Setting the lattice parameter a of HfTi3O8 (C2/m) by varying the share of Ti replaced by Zr

The share of Ti replaced by Zr at which the lattice parameter a of HfTi3O8 (C2/m) reaches 9.78 Å, within 0.02 Å, is sought by calculations with SevenNet-l3i5+D3(BJ) in SevenNet. No settings other than 0, 33.3, 66.7 and 100 % were considered in the runs.

A first run at 66.7 % gives 9.57 Å.

This is too low, and the direction of the required change is not known from one run, so a second run is made at 33.3 %. It gives 9.40 Å.

Since the last step was in the wrong direction, the next run is made at 100 %, on the other side. This yields 9.77 Å.

The target of 9.78 Å is met within the tolerance, and the search is stopped.